We determine, with PBEsol calculations in the unnamed code, the thickness of a film with (001) faces that brings the mean nearest-neighbour distance of Al2CoNi (P2_1) to 2.370 Å within 0.001 Å. Calculations are available only at 4.6, 9.1, 13.7 and 18.3 Å.

The first run, at 9.1 Å, gives 2.360 Å. Being below the target, this result alone does not show which way to move. A run at 13.7 Å gives 2.367 Å. Moving further in the same direction, to 18.3 Å, gives 2.370 Å. This run is within the tolerance, and the search concludes after three runs.